The question was at which biaxial strain in its plane the minimum optical phonon frequency of BN (single layer) reaches 885 cm⁻¹, to within 1 cm⁻¹. I've tried to answer it with Tersoff calculations in LAMMPS. Bear in mind that the only settings available for runs are 0, +1, +2 and +3 %.

The first run, at 0 %, gave 883 cm⁻¹.
The opening run took the setting at one limit of the range and fell short. Every remaining candidate therefore lay on one side, and +2 % came next, giving 893 cm⁻¹.
Since the target falls between what 0 % and +2 % gave, I did a run at +1 %, which lies between the two, and got 889 cm⁻¹.
None of the available settings gets within the tolerance. The target of 885 cm⁻¹ sits between the results for 0 % and +1 %, adjacent settings, and the better of them is 0 % with 883 cm⁻¹. A linear interpolation suggests the target would be reached at about +0.3 %.